Here is how I found the biaxial strain in the (100) plane at which HfTaC2 (P-4m2) has a density of 10.741 g/cm³, to within 0.020 g/cm³. All runs were done with PET-OMat-S in UPET. Runs are possible only at -2, -1, 0, +1 and +2 %, so that is the set of settings to choose from.

The first run, at 0 %, gave 10.639 g/cm³. The value so far was too low, and since stretching a crystal usually lowers its density, the next setting had to lie on the side that corrects this. I chose −2 %, which gave 10.832 g/cm³. On a straight line through the previous two points the target falls at about −1.1 %. Taking the nearest setting, −1 %, gave 10.740 g/cm³. Since this lies within the tolerance, the search was complete after three runs.